Search over pressure for a chosen lattice parameter a of LiLaTi2O6 (I-42m)

The question was at which pressure the lattice parameter a of LiLaTi2O6 (I-42m) would be 5.3964 Å, with a tolerance of 0.0050 Å. It was answered by runs with r2SCAN in VASP. Only the settings 0, 3, 6 and 9 GPa were open to calculation.

The search began at 9 GPa, where the calculation gave 5.2955 Å.

The result up to this point was too low. Because pressure usually shortens the lattice parameters, the setting was changed to 6 GPa. This gave 5.3265 Å.

A linear estimate from the last two runs gave about −0.8 GPa, and the calculation was therefore made at 0 GPa, the nearest setting, yielding 5.3933 Å.

The result lay within the tolerance around the target of 5.3964 Å, so no further run was made.